Which of 15 films that contain sulfur has a surface energy of 0.9 J/m², within 0.1 J/m²? The surface energy is calculated for one candidate at a time with PET-OMAD-S in UPET.

For each candidate, the mean nearest-neighbour distance is already known from previous calculations and is listed below.

| candidate | crystal structure | film | mean nearest-neighbour distance (Å) |
|---|---|---|---|
| ZnCd2Te2S(010) | Cm | 8.8 Å | 2.4679 |
| BaNiS2(100) | P4/nmm | 8.8 Å | 2.4239 |
| Li2Bi2Se3S(100) | Imm2 | 11.2 Å | 2.6526 |
| OsSbS(001) | P2_1/c | 11.6 Å | 2.3785 |
| ZnCd3Se2S2(010) | Cm | 4.1 Å | 2.3863 |
| Cd4Se3S(010) | Cm | 10.6 Å | 2.5483 |
| Ga2S3(010) | Cc | 9.5 Å | 2.2268 |
| YPbPS(110) | P4/mmm | 11.5 Å | 2.7829 |
| IrSbS(100) | Pmn2_1 | 3.8 Å | 2.3691 |
| Al2CS(11-20) | R3m | 5.2 Å | 1.9931 |
| GeS2(110) | I-42d | 9.8 Å | 2.1712 |
| Pt2TeS(010) | P2_1/m | 5.7 Å | 2.3731 |
| LuS(001) | rock salt | 15.9 Å | 2.6325 |
| Cs2GeCS(11-20) | P-6m2 | 5.3 Å | 2.7012 |
| Zn3TeSeS(100) | Imm2 | 6.1 Å | 2.3778 |

Among films that contain sulfur, a larger mean nearest-neighbour distance has mostly gone with a lower surface energy in earlier results. This trend guides the choice of candidates.

The first candidate is YPbPS(110), with a calculated surface energy of 0.5 J/m². Because the value is too low, the search turns to LuS(001), which has a smaller mean nearest-neighbour distance (2.6325 Å). The calculation gives 0.3 J/m². With LuS(001), the result moved away from the target instead of toward it. The mean nearest-neighbour distance is a useful guide but not a complete one, and the search continues. Since the value is too low, a candidate with a smaller mean nearest-neighbour distance is chosen next. This is IrSbS(100), whose mean nearest-neighbour distance is 2.3691 Å, and its result is 1.0 J/m². With this result inside the tolerance, the crystal is identified, and the workflow stops after three runs.